**Locating the biaxial strain in the (11-20) plane at which Al2AsP (R3m) attains a given minimum direct gap**

We sought the biaxial strain in the (11-20) plane at which the minimum direct gap of Al2AsP (R3m) reaches 3.579 eV to within 0.006 eV, using PBE0 calculations in VASP 6.6.1. The geometries were taken from earlier relaxations performed with PBEsol. Runs are available at 0, +0.5, +1 and +1.5 % and at no other settings.

At 0 %, the initial run gave a value of 3.662 eV.

An extreme setting was used for the first run, and its value exceeded the target. The remaining candidates therefore all lay to one side of it. Moving to +1 % gave 3.582 eV. The result is within the tolerance, and no further runs were needed. In total the search took two runs.